Locating the biaxial strain in the (001) plane at which Al2NiCu (P4/mmm) reaches a target maximum zone-centre phonon frequency without LO shift

The aim is to find the biaxial strain in the (001) plane that brings the maximum zone-centre phonon frequency without LO shift of Al2NiCu (P4/mmm) to 355.4 cm⁻¹, within 2.0 cm⁻¹. We answer this with PBE in Quantum ESPRESSO. The available settings are limited to -2, -1, 0, +1 and +2 %.

The search begins at 0 %, which gives 343.3 cm⁻¹. The value falls short of the target. To find the direction, we run a second calculation at -2 %, which gives 331.9 cm⁻¹.

The last two runs define a straight line that meets the target at about +2.1 %. We therefore calculate at +2 %, the nearest option, which gives 358.6 cm⁻¹. The runs at 0 % and +2 % fall on either side of the target. We choose +1 %, between them, and find 350.2 cm⁻¹. The search ends without a match. The neighbouring settings +1 % and +2 % bracket the target of 355.4 cm⁻¹, yet both results lie outside the tolerance. +2 % comes closest, at 358.6 cm⁻¹, and a straight line between the two results crosses the target near +1.6 %.